We want to know at which biaxial strain in the (001) plane the volume per atom of TbRhSi3 (I4mm) reaches 17.108 Å³, within 0.010 Å³. We answer this with CHGNet 0.3.0 calculations in the chgnet package. Runs are available at -1.5, -0.75, 0, +0.75 and +1.5 % and at no other settings.

A first calculation at 0 % returns 17.073 Å³. The value obtained so far is too low. Since stretching a crystal usually gives it more volume, the next run uses +0.75 %, which gives 17.115 Å³. With this result inside the tolerance, we stop after two runs.